Which biaxial strain in the (001) plane gives BiSbTe2S (Pm) the density we want

At what biaxial strain in the (001) plane does the density of BiSbTe2S (Pm) come to 6.666 g/cm³, to within 0.006 g/cm³? I looked for it with PBEsol, run in VASP 6.6.1. At the moment the only settings I can compute are 0, +0.75, +1.5 and +2.25 %.

Starting at 0 %, I got 6.715 g/cm³.

Right now the value is too high. Since stretching a crystal usually lowers its density, I moved to +0.75 %. The value there is 6.678 g/cm³.

That step went the right way but not far enough. So I went further, to +1.5 %. It gives 6.647 g/cm³.

Between the neighbouring settings +0.75 % and +1.5 %, the result passes through 6.666 g/cm³. Neither of them lands within the tolerance, though. +0.75 % comes closest, with 6.678 g/cm³. If the result changed linearly between them, the target would sit at roughly +1.04 %.